Calculations with PBEsol in VASP are used to find, among 8 films with (100) faces, a crystal with a band gap of 0.5 eV, within 0.1 eV. The candidates are treated one at a time. The mean nearest-neighbour distance of each candidate is known from earlier calculations and is listed in the following table.

```
candidate,crystal structure,film,mean nearest-neighbour distance (Å)
WP2(100),C2/m,7.4 Å,2.413
NaNO2(100),Imm2,7.1 Å,1.540
YScInN3(100),C2/m,14.7 Å,2.198
InAlN2(100),Pmn2_1,4.9 Å,1.901
AlGaInSb3(100),Imm2,4.4 Å,2.652
BaCu2AsP(100),I4mm,4.1 Å,2.440
NaLiAsPN4(100),I-4,9.9 Å,1.788
LaCuSO(100),P4/nmm,5.9 Å,2.249
```

The choice of candidates draws on earlier results for films with (100) faces, which indicate that a larger mean nearest-neighbour distance mostly goes together with a smaller band gap.

For WP2(100), the first crystal considered, the band gap comes out as 0.0 eV. This value is too low, so a crystal with a smaller mean nearest-neighbour distance is considered next: YScInN3(100), whose mean nearest-neighbour distance is 2.198 Å. It gives 0.5 eV. The result matches the target of 0.5 eV within the tolerance, so this crystal is identified as the one sought.